**How to search crystals of three elements for a target volume per atom**

The task is to pick, from 10 crystals of three elements, a crystal whose volume per atom is 12.3 Å³, give or take 0.9 Å³. Each candidate is calculated in turn with PBE+D3(BJ), using VASP. The table below lists the mean atomic mass of each candidate, which is already known:

```
candidate	structure	mean atomic mass (u)
Be3CS	P3m1	14
TiMoTe4	Pmn2_1	109
AlBiO3	Pmm2	57
HfPtSe4	P-3m1	115
Cd3Te2Se	P3m1	112
LiHO	P4/nmm	8
LiInO2	P4/nmm	38
NbMo2S6	Cm	53
GePbI6	P312	130
ZrTaS4	P-3m1	67
```

Earlier results for crystals of three elements show that those with a higher mean atomic mass mostly have a larger volume per atom as well. We can use this to guide our choice among the candidates.

1. We begin the search with GePbI6. The result is 38.3 Å³.
2. The result is above the target. Moving to a lower mean atomic mass leads to Be3CS, whose mean atomic mass is 14 u. The calculation gives 10.1 Å³.
3. Too low. So the next pick has a higher mean atomic mass. LiInO2, with 38 u, gives 11.6 Å³.

This matches the target of 12.3 Å³, so this crystal is the one we were looking for. The search took three runs.